Mean nearest-neighbour distance of RbCdSb (P4/nmm) as a function of biaxial strain in the (001) plane

Calculations with r2SCAN in VASP 6.6.1 are carried out at several settings of biaxial strain in the (001) plane in order to determine where the mean nearest-neighbour distance of RbCdSb (P4/nmm) reaches 3.2039 Å, within 0.0030 Å. The set of admissible settings is restricted to -1.2, 0, +1.2 and +2.4 %.

An initial calculation at +1.2 % yields 3.2410 Å. With the value too high, the relation that stretching a crystal usually moves its atoms apart determines the side on which to continue. The run at 0 % returns 3.2232 Å. On a linear estimate from the last two runs, the target lies near -1.3 %. The closest setting available is -1.2 %, and the result there is 3.2053 Å. The deviation from 3.2039 Å is within the tolerance. The search is therefore complete after three runs.